Among 16 crystals that contain fluorine, we look for one whose volume per atom equals 12.63 Å³ to within 0.50 Å³. The volume per atom is calculated with PBE in the unnamed code, one candidate after another. For each candidate the mean atomic mass is already known, as the following table shows.

| candidate | structure | mean atomic mass (u) |
|---|---|---|
| Si3F | P6_3/m | 25.8 |
| NaF | I4/mmm | 21.0 |
| LaSc2F | P6/mmm | 62.0 |
| ZrF2 | I4_1/amd | 43.1 |
| MoBrF3 | cubic perovskite | 46.6 |
| MnF2 | rutile | 31.0 |
| NiCuF4 | F-43m | 33.0 |
| Hg2H3F | P4mm | 70.5 |
| WF3 | Cu3Au type | 60.2 |
| Mg2F3 | R-3m | 21.1 |
| Ca7CuF16 | Fm-3m | 27.0 |
| Y3F2 | I4/mmm | 60.9 |
| HfNb3F | P-6m2 | 95.2 |
| YF5 | P4/mmm | 30.6 |
| LiF | I4cm | 13.0 |
| Li3OF | Pm-3m | 11.2 |

Among crystals that contain fluorine, a higher mean atomic mass has mostly gone together with a larger volume per atom in earlier results. We use this trend to decide which candidate to try next. Beginning with HfNb3F, we find a volume per atom of 19.66 Å³. As the last result is too high, we pick LaSc2F, whose mean atomic mass of 62.0 u is lower, and find 30.08 Å³. Contrary to the rule of thumb, LaSc2F took us further from the target, which shows that the mean atomic mass does not decide everything. The search goes on. Since the result is too high, Li3OF comes next. Its mean atomic mass of 11.2 u is lower. The calculation gives 9.98 Å³. A straight line through the last two results puts the target at a mean atomic mass of about 17.9 u. Of the crystals left, NaF comes nearest, with 21.0 u, and it gives 12.96 Å³. With this result inside the tolerance, we have found the crystal we were looking for.